The question here is at which pressure the volume per atom of TiCo6SiGe5 (P6mm) reaches 11.868 Å³, within 0.050 Å³. We'll answer it with PET-OMat-S calculations in UPET. The runs are limited to 0, 5, 10 and 15 GPa, with nothing in between.

Our first run is at 0 GPa, and it comes out at 12.783 Å³. So far the result is too high. The physics helps here: pressure lowers the volume per atom. Following that, we pick 5 GPa, which comes out at 12.438 Å³. From a straight line through the last two runs, the target should be around 13.3 GPa. We run at 15 GPa, the nearest available setting, and get 11.880 Å³. So we're within the tolerance, and that ends the search.